The task: find the biaxial strain in the (001) plane at which SiGeSn2 (Pmm2) has a mean nearest-neighbour distance of 2.50 Å, to within 0.01 Å. Each run is an LDA calculation in CP2K 2026.2. Only the settings -1.5, 0, +1.5 and +3 % are available for runs.

At 0 %, the first result is 2.52 Å.

The current value is too high. Since stretching a crystal usually moves its atoms apart, we choose -1.5 %, and the result is 2.50 Å. The result is within the tolerance, so no more runs are needed. The search took two runs.